### Finding the biaxial strain in the (001) plane at which ZrNbCN (P4mm) reaches a target in-plane stress

The biaxial strain in the (001) plane is sought at which the in-plane stress of ZrNbCN (P4mm) reaches -11.108 GPa, within 2.000 GPa. This is answered by calculations with PET-OMAD-S in UPET 0.3.1. Available settings: -3, -1.5, +1.5 and +3 %. No other settings can be run.

A first run at +3 % gives 15.341 GPa.

-1.5 % is chosen next. The reason is that the current value is too high and more stretching needs more tensile stress. The run at -1.5 % gives -9.993 GPa.

The tolerance is met, so no further runs are needed.